We look for the biaxial strain in the (001) plane that brings the volume per atom of K2TaNbO6 (P4/mmm) to 13.236 Å³, with a tolerance of 0.030 Å³, using PBE calculations in CP2K 2026.2. The set of available settings is limited to -1, 0, +1 and +2 %.

The first calculation is made at 0 % and gives 13.019 Å³. Our value is too low. It is known that stretching a crystal usually gives it more volume, so the search continues with +1 %. This gives 13.233 Å³. That is within the tolerance, so the search finishes after two runs.